On the strain along [110] under uniaxial stress required for a given uniaxial stress in WO3 (P4/ncc)

At which strain along [110] under uniaxial stress does the uniaxial stress of WO3 (P4/ncc) reach 9.73 GPa, within 0.90 GPa? This was determined by PET-OMAD-S calculations in UPET 0.3.1. Calculations are available only at -3, -1.5, +1.5 and +3 %.

The value obtained at -3 %, the starting point, is -7.85 GPa. So far the value is too low. It is known that more stretching needs more tensile stress. The search therefore continues with +1.5 %, and the result is 3.60 GPa. The last two runs, joined by a straight line, point to approximately +3.9 %. At +3 %, the closest available setting, the value is 9.24 GPa. The tolerance is satisfied with this run, which concludes the search after three runs.

The complete set of runs, in the order in which they were made, is given in the following table.

```
strain (%)	uniaxial stress (GPa)
-3	-7.85
1.5	3.60
3	9.24
```